Target: a minimum direct gap of 1.22 eV within 0.09 eV, among 11 crystals of space group I-4. Each candidate is calculated in turn with PBEsol in the unnamed code.

Values of formation energy for the candidates, taken from earlier calculations:

```json
[
  {"candidate": "MgGaInTe4", "formation energy (eV/atom)": -0.4394},
  {"candidate": "Cu2GePbS4", "formation energy (eV/atom)": -0.2985},
  {"candidate": "LuYV2O8", "formation energy (eV/atom)": -3.0444},
  {"candidate": "CdAgAuSiS4", "formation energy (eV/atom)": -0.3910},
  {"candidate": "Sc2TaBiO8", "formation energy (eV/atom)": -2.5961},
  {"candidate": "ZnCdSi2As4", "formation energy (eV/atom)": -0.1275},
  {"candidate": "ZrHfSiGeO8", "formation energy (eV/atom)": -2.9137},
  {"candidate": "LiAuRe2O8", "formation energy (eV/atom)": -1.3974},
  {"candidate": "ScAl2InN4", "formation energy (eV/atom)": -1.1128},
  {"candidate": "In5AsP4", "formation energy (eV/atom)": -0.2054},
  {"candidate": "Li2BeSnS4", "formation energy (eV/atom)": -0.9790}
]
```

In earlier results for crystals of space group I-4, the minimum direct gap is mostly smaller where the formation energy is higher. Candidates are chosen accordingly.

Starting with CdAgAuSiS4 gives 0.57 eV. To bring the value up, Li2BeSnS4 with a lower formation energy (−0.9790 eV/atom) is calculated next: 2.49 eV. A linear estimate from the last two results places the target near a formation energy of −0.5901 eV/atom. The closest remaining candidate is MgGaInTe4, at −0.4394 eV/atom, giving 1.21 eV. The result is within the tolerance, and this crystal is the one sought.